For Al2InAs3 (Imm2), we search for the strain along [001] under uniaxial stress that gives a mean nearest-neighbour distance of 2.4791 Å within 0.0004 Å. The runs use PBEsol in GPAW. Calculations are available only at -1, 0, +1 and +2 %.

We start at 0 %. This gives 2.4818 Å. So far the value is too high. The next setting is -1 %, chosen because stretching a crystal usually moves its atoms apart. It gives 2.4793 Å. This is within the tolerance of the target, so the search stops.